Which of 12 crystals of space group Imm2 that contain sulfur has a minimum direct gap of 0.89 eV, within 0.09 eV? The candidates were calculated one at a time with PBEsol in GPAW to answer this.

For each candidate, the mean nearest-neighbour distance is already known from previous calculations and is shown below.

```
candidate	mean nearest-neighbour distance (Å)
MgZn2S3	2.34
Zn2CdS3	2.35
Zn2BeS3	2.18
AlGaTeS2	2.35
CsTlP2S6	2.30
Lu4Cu4Se7S	2.44
Sc4Cu4Se7S	2.41
Cd2HgSeS2	2.54
ZnCd4Se3S2	2.48
Hf2SeS3	2.55
Mg3TeSeS	2.56
Zn3TeSeS	2.43
```

Since earlier results for crystals of space group Imm2 that contain sulfur mostly pair a larger mean nearest-neighbour distance with a smaller minimum direct gap, candidates were chosen with this in mind. Starting with Sc4Cu4Se7S, the calculation yields 1.37 eV. Since the result lies above the target, the next candidate has a larger mean nearest-neighbour distance. It is ZnCd4Se3S2, at 2.48 Å, and it gives 0.70 eV. Drawing a straight line through the last two points gives a mean nearest-neighbour distance of roughly 2.46 Å for the target, and the nearest remaining candidate, Lu4Cu4Se7S (2.44 Å), yields 1.26 eV. After three runs, the search closes without finding the crystal. The rule that guided it, applied to the values obtained, calls for a mean nearest-neighbour distance from 2.44 Å to 2.48 Å, but no remaining candidate has a mean nearest-neighbour distance in that range. The closest value came from ZnCd4Se3S2, which gave 0.70 eV.